The aim here is to find the biaxial strain in the (001) plane at which Sb6Te4Se3S2 (Cm) has a volume per atom of 29.05 Å³, to within 0.08 Å³. The runs were done with PET-OMat-S+D3(BJ) in UPET 0.3.1. Calculations are available only at the following settings: -2, -1, 0, +1 and +2 %.

At +1 %, the starting point, the result is 28.59 Å³.
The value so far is too low. Since stretching a crystal usually gives it more volume, the next setting to try is +2 %, which gives 29.02 Å³.
The search is finished: the result lies within the tolerance, reached in two runs.